Finding the share of Si replaced by Ga at which Si2GeC (P-4m2) reaches a chosen lattice parameter c

For Si2GeC (P-4m2), we look for the share of Si replaced by Ga at which the lattice parameter c comes to 5.3808 Å, allowing a deviation of 0.0100 Å. Each run uses PET-MAD-S 1.6 in UPET. Calculations are available only at the following settings: 0, 6.25, 12.5 and 25 %.

To start, we try 0 %, which gives 5.1541 Å. Our first choice was an extreme setting, and it produced a value that is too low. Only one side of the range is left to search. Running 12.5 % gives 5.2856 Å. Drawing a straight line through the last two points gives an estimate of about 21.5 %. We run the nearest setting, 25 %, and get 5.3803 Å. This is within the tolerance, so the search ends.